Search for a target net spin moment per atom among films that contain silicon

Among 13 films that contain silicon, one with a net spin moment per atom of 0.610 μB within 0.040 μB is sought. Each candidate is calculated separately using PBEsol in SIESTA. Values of the density of states near the Fermi level from earlier calculations are available for the candidates and are summarised below.

| candidate | crystal structure | film | DOS within 0.2 eV of the Fermi level (states/eV per atom) |
|---|---|---|---|
| VMo2Si5Ge(010) | Cm | 6.8 Å | 0.700 |
| MnCo2Si(110) | Heusler | 3.9 Å | 0.906 |
| VSi2(0001) | – | 8 Å, V at the surface | 0.655 |
| FeRu2Si(110) | Heusler | 6.3 Å | 0.953 |
| Co3Si2(11-20) | P-6m2 | 5.6 Å | 1.101 |
| Co2Si(001) | Pnma | 3.5 Å | 1.108 |
| TiMnSi2(100) | Pmn2_1 | 7.5 Å | 0.776 |
| TiVSi4(110) | F222 | 6.0 Å | 0.602 |
| HfCoSi(110) | half-Heusler | 10.1 Å | 0.866 |
| FeCo2Si(110) | Heusler | 3.9 Å | 0.811 |
| CrRu2Si(110) | Heusler | 8.3 Å | 0.918 |
| FePdSi4(11-20) | R-3m | 3.8 Å | 0.518 |
| CrCoSi2(001) | P2_1 | 9.0 Å | 0.606 |

Among films that contain silicon, a higher density of states near the Fermi level has mostly gone together with a larger net spin moment per atom in earlier results, and the choice was made accordingly. For the first candidate, CrRu2Si(110), the result is 0.471 μB. Because the result is too low, Co3Si2(11-20) is calculated next, as its density of states near the Fermi level of 1.101 states/eV per atom is higher. It gives 0.357 μB. The value for Co3Si2(11-20) is further from the target than expected from its density of states near the Fermi level, which shows that density of states near the Fermi level is not all that counts. Since the value is too low, the next candidate should have a higher density of states near the Fermi level. Co2Si(001) (1.108 states/eV per atom) is chosen and gives 0.638 μB. The search ends here, as this crystal fits the target. In total, three runs were made.